We look for the strain along [110] under uniaxial stress at which TiCoSb (half-Heusler) has a uniaxial stress of 2.23 GPa, within 0.40 GPa. The runs use optB88-vdW in VASP. Only the following settings are available for calculation: -2.4, -1.2, +1.2 and +2.4 %.

A first calculation at -2.4 % returns -4.37 GPa. The value so far is too low. Since more stretching needs more tensile stress, the next run uses -1.2 %. It gives -2.17 GPa. Fitting a straight line to the last two runs gives roughly +1.2 %. The closest setting is +1.2 %, where the value is 2.11 GPa. This meets the target 2.23 GPa within the tolerance. The search ends, having taken three runs.